# Picking out a crystal with the right lattice parameter a from crystals with the cubic perovskite structure that contain fluorine

Our goal is a crystal with a lattice parameter a of 4.64 Å, within 0.03 Å, chosen from 15 crystals with the cubic perovskite structure that contain fluorine. The calculations use LDA in GPAW, and we run them for one candidate at a time.

To guide the search, we can use the mean atomic mass, which is known for all candidates. Here it is:

```
candidate,mean atomic mass (u)
TiClF3,28.1
CsTiF3,47.6
LiPbF3,54.2
RbMnF3,39.5
RbMgF3,33.4
CsSnF3,61.7
TaClF3,54.7
RbCuF3,41.2
KMgF3,24.1
CsCdF3,60.5
CsMnF3,49.0
RbNiF3,40.2
BaLiF3,40.3
CsPbF3,79.4
CsSrF3,55.5
```

When we choose among the candidates, a pattern from earlier results helps. In crystals with the cubic perovskite structure that contain fluorine, those with a higher mean atomic mass mostly also have a larger lattice parameter a. Our first choice is CsMnF3, and the calculation gives 4.23 Å. Too low. So the next pick has a higher mean atomic mass. CsSnF3, with 61.7 u, gives 4.62 Å. That is within the tolerance, which means we have found the crystal we wanted.